You wanted to know which of the 10 crystals of space group C2/m has a density of 4.5 g/cm³, within 0.4 g/cm³. Since the density has to be calculated for one candidate at a time, I ran them one after another with PET-OMat-S in UPET.

For every candidate the mean atomic mass was already available, as the table below shows.

```
candidate   mean atomic mass (u)
Ti3CN2                        31
KNa2N9                        18
ZrTa2CrW2                    145
CaV2O6                        26
Al2CuB6                       20
CsRbLu2Se4                   111
Ag3Mo5                       100
Ni2AgAu                      106
Si3Ge2SnN8                    33
Al5Co2                        36
```

For crystals of space group C2/m, earlier results show the mean atomic mass and density mostly rise together: where the mean atomic mass is higher, the density is mostly higher as well. That guided the choice. For KNa2N9, the first one I calculated, the result was 1.7 g/cm³. The value fell short, so I went on to Al5Co2, whose mean atomic mass of 36 u is higher. It came out at 4.3 g/cm³. That matches 4.5 g/cm³, so this crystal is the one the search was after.